**Finding the thickness of a film with (10-10) faces at which AlAs (wurtzite) reaches a target minimum direct gap**

This section asks which thickness of a film with (10-10) faces gives AlAs (wurtzite) a minimum direct gap of 2.97 eV, within 0.04 eV, and answers it with r2SCAN calculations in the unnamed code. Calculations can be done at 3.5, 6.9, 10.4 and 13.9 Å and at no other setting.

The first value, obtained at 10.4 Å, is 2.10 eV.

This is too low, and one run does not show which way to go, so a second run is made at 13.9 Å. It gives 2.08 eV.

Since the last step moved away from the target, the next run is at 6.9 Å, on the opposite side, and yields 2.22 eV.

The direction was right, but the step was too short. A run further on, at 3.5 Å, gives 2.95 eV.

This agrees with 2.97 eV to within the tolerance, and the search is complete.